A target in-plane Young's modulus among single layers that contain oxygen

Here we search among 9 single layers that contain oxygen for one with an in-plane Young's modulus of 158.36 N/m, within 3.00 N/m. Each candidate is calculated in turn with PET-MAD-S 1.6+D3(BJ) in UPET. From earlier calculations, the mean nearest-neighbour distance of each candidate is already known, and the table below lists these values.

<table>
<tr><th>candidate</th><th>mean nearest-neighbour distance (Å)</th></tr>
<tr><td>WO2</td><td>2.042</td></tr>
<tr><td>Y2Se2O</td><td>2.502</td></tr>
<tr><td>YClO</td><td>2.490</td></tr>
<tr><td>Bi2Se2O</td><td>2.576</td></tr>
<tr><td>ZnGa2O4</td><td>1.856</td></tr>
<tr><td>LaClO</td><td>2.627</td></tr>
<tr><td>GaClO</td><td>2.265</td></tr>
<tr><td>Sb2Se2O</td><td>2.502</td></tr>
<tr><td>La2Se2O</td><td>2.645</td></tr>
</table>

Previous results for single layers that contain oxygen point to a simple trend, in which those with a larger mean nearest-neighbour distance mostly have a lower in-plane Young's modulus. The choice of candidates follows this trend. For the first candidate, Sb2Se2O, the calculation gives 164.29 N/m. That is too high, so next comes a crystal with a larger mean nearest-neighbour distance: Bi2Se2O, whose mean nearest-neighbour distance is 2.576 Å. It gives 158.52 N/m. With this result inside the tolerance, the search has found its crystal after two runs.